Target: band gap of 0.450 eV, within 0.100 eV, among 9 crystals of space group Pm. Method PBE, program GPAW, one candidate per run. The crystal structures had been relaxed beforehand with PBEsol. Already available for all candidates is the mean atomic mass:

```
candidate       mean atomic mass (u)
YAlGa2As4                      69.38
AlGa2InP4                      50.64
Y4S3O3                         49.98
Al3Ga3Sb2As2P2                 62.12
Li4Cd2SiGeO8                   30.08
Ti2Ta2Si3Ge                    76.81
HfTiMo2Si4                     66.32
Na2AsPH8O10                    14.54
AlSb3As3P                      81.00
```

For crystals of space group Pm, a higher mean atomic mass has mostly been found together with a smaller band gap in earlier results. The next candidate was selected on this basis.

1. For Ti2Ta2Si3Ge, taken first, the band gap is found to be 0.000 eV.
2. Below target, hence a candidate with a lower mean atomic mass: HfTiMo2Si4 (mean atomic mass 66.32 u) gives 0.000 eV.
3. To raise the value, Al3Ga3Sb2As2P2 is calculated (mean atomic mass 62.12 u, lower): 0.710 eV.

Search closed without a match. From the results so far and the rule used to guide the search, the wanted crystal is expected to have a mean atomic mass between 62.12 u and 66.32 u, but none of the untried candidates falls in that range. The closest result was obtained for Al3Ga3Sb2As2P2, at 0.710 eV. Runs made: three runs.